Matching a required band gap among crystals that contain lanthanum

Among 10 crystals that contain lanthanum, which one reaches a band gap of 5.18 eV within 0.10 eV? PBEsol calculations in Quantum ESPRESSO test one candidate at a time. Before these calculations, the structures had been relaxed with PBE. The mean atomic mass of each candidate is already known:

```
candidate    structure  mean atomic mass (u)
Cs2LaTa2O8      P4/mmm                    69
LiLaHf3PbO9       P3m1                    69
La2YScO6            Pm                    51
LaScF6           P-3m1                    37
LaAlNi           P-62m                    75
LaY2NbO7          Cmcm                    47
La3NbO7           Cmcm                    57
La2ZnP2Te        P-6m2                    89
LaMg         CsCl type                    82
LaYCr2O6            R3                    43
```

Earlier results for crystals that contain lanthanum show that those with a higher mean atomic mass mostly have a smaller band gap. This guides the choice among the candidates. The first candidate is La2ZnP2Te, with a band gap of 1.13 eV. To raise the result, a crystal with a lower mean atomic mass is taken: LaY2NbO7 (47 u). Its result is 2.99 eV. Since the value lies below the target, LaScF6 is chosen next for its lower mean atomic mass of 37 u. It yields 5.14 eV. Its result meets the target of 5.18 eV within the tolerance, and the search among the crystals ends.